At what share of Al replaced by B does the lattice parameter a of AlN (wurtzite) reach 2.5434 Å, within 0.0300 Å? Calculations with PET-OMAD-S in UPET answer this. Calculations can be run at 0, 16.7, 66.7, 83.3 and 100 % and at no other settings.

Starting at 0 % gives a value of 3.1139 Å. The search began at the end of the range. That first value was too high. So the remaining settings all lie on one side. Next comes 66.7 %, which gives 2.7539 Å. Not far enough yet. The next setting is 83.3 %, further in the same direction. It gives 2.6530 Å. The last change moved the value the right way. Going further, to 100 %, gives 2.5414 Å. This is within the tolerance of the target. The search ends.

Runs, in the order performed:

```
share replaced (%)   a (Å)
0                   3.1139
66.7                2.7539
83.3                2.6530
100                 2.5414
```